This search concerns LiGaS2 (I-42d). We want its mean nearest-neighbour distance to come to 2.4723 Å, within 0.0070 Å, by choosing the share of S replaced by Se. Each setting is calculated with rev-vdW-DF2 in CP2K. Settings in between cannot be run. The allowed settings are 0, 25, 50, 75 and 100 %.

We start at 25 %. The result is 2.3553 Å. We are below the target. With one run, the trend is unknown. The next run is at 50 % and gives 2.3811 Å. The last step went the right way but not far enough. So we go further, to 75 %. It gives 2.3966 Å.

The result moved toward the target and stopped short. The next setting is 100 %, further on. It yields 2.4731 Å. This value is close enough to the target. No further runs are needed. The runs can be interpolated. Exactly 2.4723 Å then corresponds to about 99.7 %.